Among 13 crystals that contain cobalt, one with a volume per atom within 0.2 Å³ of 11.0 Å³ is sought. Calculations are performed with PBEsol in VASP for a single candidate at a time. For all candidates, the mean atomic mass is available in advance, as shown below.

| candidate | mean atomic mass (u) |
|---|---|
| CoSi2 (I4/mmm) | 38 |
| Co6Pd (P-3m1) | 66 |
| Lu2CoPtC2 (Pmmm) | 105 |
| CoAg (CsCl type) | 83 |
| CoAu2PtSi4 (Pm) | 95 |
| Co3Cu3Sn2 (Amm2) | 76 |
| FeCo2Pd3 (Pmm2) | 82 |
| CoCu2PbSe4 (I-42m) | 89 |
| Nb3Al4Co3Cu2 (C222) | 58 |
| TiCo3Rh3Mo (P-4m2) | 79 |
| TaAl2CoNi2 (Amm2) | 69 |
| FeCo2Pd3 (Cm) | 82 |
| ScCoO3 (P4mm) | 30 |

Earlier results for crystals that contain cobalt show that those with a higher mean atomic mass mostly have a larger volume per atom. This guides the choice of candidates.

Starting with Lu2CoPtC2, one obtains a volume per atom of 14.7 Å³. The value is above the target. A lower mean atomic mass is therefore sought, and TiCo3Rh3Mo (79 u) is calculated next, giving 12.5 Å³. A linear estimate from the last two results places the target near a mean atomic mass of 61 u. The nearest remaining candidate is Nb3Al4Co3Cu2, with 58 u, which yields 13.9 Å³. The value obtained for Nb3Al4Co3Cu2 runs counter to the rule of thumb and lies further from the target. Other influences besides the mean atomic mass are thus at work, and the search goes on. Since the result is too high, the search moves to a lower mean atomic mass. The candidate CoSi2, whose mean atomic mass is 38 u, gives 11.7 Å³. The last two results, joined by a straight line, point to a mean atomic mass of about 32 u. Calculation for the nearest remaining candidate, ScCoO3 with 30 u, returns 10.8 Å³. The search among the crystals is therefore complete, with this crystal meeting the target of 11.0 Å³.